# Target volume per atom for Hf3TiN4 (R-3m): search over biaxial strain in the (10-10) plane

At which biaxial strain in the (10-10) plane does the volume per atom of Hf3TiN4 (R-3m) come to 11.06 Å³, within 0.02 Å³? Calculations with PBEsol in SIESTA are used to answer this. Calculations are available only at the following settings: 0, +0.8, +1.6 and +2.4 %.

At +1.6 %, the first run yields 11.19 Å³.
It is known that stretching a crystal usually gives it more volume. As the value was too high, the search moved to 0 %, and the result was 10.96 Å³.
A linear estimate based on the last two runs points to about +0.70 %, and the nearest available setting, +0.8 %, yields 11.07 Å³.
The deviation from the target is within the tolerance. The search therefore ends.